The goal is a minimum direct gap of 4.3 eV, within 0.2 eV. We test 10 crystals that contain gallium one by one, using revPBE in GPAW 26.7.0. Structural relaxation was done separately, with PBE.

We already know the mean atomic mass of all candidates. The table shows it.

```
candidate   structure  mean atomic mass (u)
GaHgS2Cl         P2/m                  74.0
AlGa4P5          Imm2                  46.1
Ga2Te5           I4/m                 111.1
Al3GaB2As6         Cm                  51.8
AlGaN2O8           C2                  21.1
AlGaInP3           Cm                  50.7
Sc3GaO6            R3                  30.1
Sc2AlGaN4        P2/m                  30.3
GaAlSb2           R3m                  85.1
YAl2GaN4         P3m1                  33.6
```

Earlier results for crystals that contain gallium show that a higher mean atomic mass mostly goes with a smaller minimum direct gap. This guides the choice.

1. The first candidate is AlGa4P5. Its minimum direct gap comes out at 1.9 eV.
2. Since this is too low, a crystal with a lower mean atomic mass is taken next: AlGaN2O8, with a mean atomic mass of 21.1 u, which gives 4.3 eV.

The tolerance is met. The search is complete after two runs.